At which share of Ni replaced by Pt does the mean nearest-neighbour distance of NiO2 (P-3m1) reach 1.967 Å, within 0.009 Å? Calculations with rev-vdW-DF2 in VASP answer this. We can run at 0, 25, 50, 75 and 100 % and at no other setting.

Starting at 100 %, we obtain 2.047 Å.

Since the first run was already at an end of the range and came out too high, all remaining settings lie on one side. 50 % is next and gives 1.926 Å.

A linear estimate from the last two runs puts the target at about 67 %, so we run the closest setting, 75 %, and get 1.972 Å.

That is within tolerance, so no further run is needed. The search took three runs.

The runs described above, in sequence:

| share replaced (%) | mean nearest-neighbour distance (Å) |
|---|---|
| 100 | 2.047 |
| 50 | 1.926 |
| 75 | 1.972 |